At which pressure does the volume per atom of Ge3N4 (P31c) reach 12.34 Å³, within 0.05 Å³? Calculations with PET-MAD-S 1.6 in UPET answer this. The available runs use 0, 4, 8 and 16 GPa, and nothing lies in between.

The search begins at 8 GPa, which gives 11.87 Å³. So far the value is too low. We know that pressure lowers the volume per atom. This points to 0 GPa as the next setting, and it yields 12.36 Å³.

That is close enough to the target of 12.34 Å³, and the search ends here. Exactly 12.34 Å³ would correspond to about 0.33 GPa, interpolating between the runs.